Which of 11 crystals that contain scandium has a band gap of 4.0 eV, to within 0.2 eV? Candidates are calculated one after another with PBEsol in VASP. Previous calculations give the following values of the mean nearest-neighbour distance for the candidates.

| candidate | structure | mean nearest-neighbour distance (Å) |
|---|---|---|
| ScPb2AsO6 | Fm-3m | 2.0557 |
| YScO3 | C2/m | 2.0856 |
| ScIn2N3 | Immm | 2.2718 |
| ScVSi2 | Pmc2_1 | 2.4724 |
| Sc4AlGaN6 | C2/m | 2.1361 |
| ScAl2In3N6 | C2 | 2.1401 |
| Sc2GaP3 | P-6m2 | 2.6088 |
| ScAuF4 | R-3m | 2.1549 |
| Sc2SiSnO7 | Cm | 1.8228 |
| Sc3Ga4InN8 | P1 | 1.9880 |
| YSc2N3 | C2/m | 2.2673 |

Among crystals that contain scandium, earlier results indicate that a larger mean nearest-neighbour distance mostly goes with a smaller band gap. The choice of candidates follows this trend. Calculated first, ScPb2AsO6 gives a band gap of 2.7 eV. This lies below the target. With its smaller mean nearest-neighbour distance of 1.8228 Å, Sc2SiSnO7 is calculated next and gives 3.9 eV. The deviation from the target is within the tolerance, which identifies this crystal as the one sought.